This entry searches 11 films with (11-20) faces for one whose ionisation energy is 5.448 eV to within 0.080 eV. Candidates are calculated one after another with r2SCAN, using VASP.

Values of the band gap from earlier calculations are available for all candidates and are shown below.

| candidate | crystal structure | film | band gap (eV) |
|---|---|---|---|
| GePb3C2(11-20) | P3m1 | 5.9 Å | 0.485 |
| Ga2BSbAs2(11-20) | P3m1 | 7.8 Å | 0.916 |
| SrZrO2(11-20) | R3m | 7.3 Å | 0.161 |
| SiGeSn2(11-20) | P3m1 | 6.3 Å, H-capped | 1.864 |
| RbSbF6(11-20) | R-3 | 7.7 Å | 6.290 |
| MgZn2N2(11-20) | P-3m1 | 8.3 Å | 0.394 |
| Al2GaIn2P5(11-20) | R3m | 4.0 Å | 2.373 |
| NaInSe2(11-20) | R-3m | 9.9 Å | 1.452 |
| Cd5Te4S(11-20) | R3m | 6.8 Å | 1.878 |
| MgZnTe2(11-20) | P3m1 | 4.4 Å | 3.358 |
| Y2ScAlO6(11-20) | P-6m2 | 3.5 Å | 4.088 |

Within films with (11-20) faces, previous results suggest that a larger band gap usually comes with a higher ionisation energy, so the band gap serves as a guide.

The search opens with Al2GaIn2P5(11-20), for which the result is 5.963 eV. To bring the result down, a crystal with a smaller band gap is needed, and SiGeSn2(11-20), with a band gap of 1.864 eV, gives 5.128 eV. A straight line through the last two results puts the target at a band gap of about 2.059 eV. Of the candidates left, Cd5Te4S(11-20) comes nearest, at 1.878 eV, and gives 5.607 eV. The search ends here without a match. Taken together, the results so far and the rule that guided the search place the band gap of the wanted crystal between 1.864 eV and 1.878 eV, yet none of the untried candidates falls in that range. The closest value found was that of Cd5Te4S(11-20), at 5.607 eV.